# Looking through crystals of space group P-6m2 for a suitable longitudinal speed of sound

This part looks for a crystal among 9 crystals of space group P-6m2 whose longitudinal speed of sound is 5.32 km/s, with a tolerance of 0.20 km/s. Candidates are calculated one after the other with r2SCAN, using VASP.

The volume per atom of each candidate is already known from earlier calculations and is listed in the table below.

```
candidate,volume per atom (Å³)
Os7Re,14.114
BaAlSn,32.510
BaAlGe,28.430
SiC,10.935
Sn2SbI,34.262
TaMoN2,10.495
SiGe,21.316
Sc7Ti,23.788
BaAlPb,33.797
```

Among crystals of space group P-6m2, the longitudinal speed of sound has mostly been found to decrease as the volume per atom becomes larger in earlier results, so this helped decide which candidate to try next.

Starting with Sc7Ti, the longitudinal speed of sound comes out as 5.64 km/s. This is too high, so the next candidate has a larger volume per atom: BaAlSn, with 32.510 Å³. It gives 4.13 km/s. The last two results give a straight line. The target lies at a volume per atom of about 25.636 Å³. Of the candidates left, BaAlGe is closest (28.430 Å³). It gives 4.61 km/s. Taking the results so far together with the rule that guided the search, the crystal we were looking for should have a volume per atom between 23.788 Å³ and 28.430 Å³. None of the remaining candidates falls in that range, so the search ends here without a match. The closest result was that of Sc7Ti, at 5.64 km/s.